# The search for a given band gap among crystals that contain sulfur

This section searches 9 crystals that contain sulfur for one whose band gap equals 2.83 eV, allowing a deviation of 0.08 eV. Each candidate is calculated separately in PySCF with PBEsol. Structural relaxation had been carried out beforehand with LDA, and the resulting structures were used without further change.

For all candidates, the mean atomic mass is known in advance and is given below.

```
candidate    structure  mean atomic mass (u)
Ag3SbS3            R3c                  77.4
SrS          rock salt                  59.8
CdS        zinc blende                  72.2
CdZnS2           P-4m2                  60.5
La2SO2           P-3m1                  68.4
Zn5HgS6           P3m1                  60.0
Y2SO2            P-3m1                  48.4
ZnS        zinc blende                  48.7
Gd2SO2           P-3m1                  75.7
```

In selecting candidates, use is made of the observation, based on earlier results for crystals that contain sulfur, that a higher mean atomic mass is mostly associated with a smaller band gap.

1. Starting with Ag3SbS3, the calculated band gap is 0.17 eV.
2. To raise the result, a candidate with a lower mean atomic mass is selected, namely Y2SO2 (48.4 u). It yields 2.87 eV.

The result matches the target of 2.83 eV within the tolerance, so this crystal is identified as the one sought.